## Finding the biaxial strain in the (100) plane that gives Si4Ge (Cm) its target density

The question for Si4Ge (Cm) is at which biaxial strain in the (100) plane its density reaches 2.955 g/cm³, within 0.004 g/cm³. We answer it with PBE calculations in GPAW. We can run the calculations at -1, -0.5, 0, +0.5 and +1 % and at no other settings.

Starting point: 0 %, which gives 2.909 g/cm³. So far the result is too low. We know that stretching a crystal usually lowers its density, so that points to -0.5 % as the next setting. It gives 2.930 g/cm³. A straight line through the last two runs reaches the target at about -1.10 %. The nearest available setting is -1 %, which gives 2.953 g/cm³. Good enough: it is inside the tolerance band around 2.955 g/cm³, so no further runs are needed.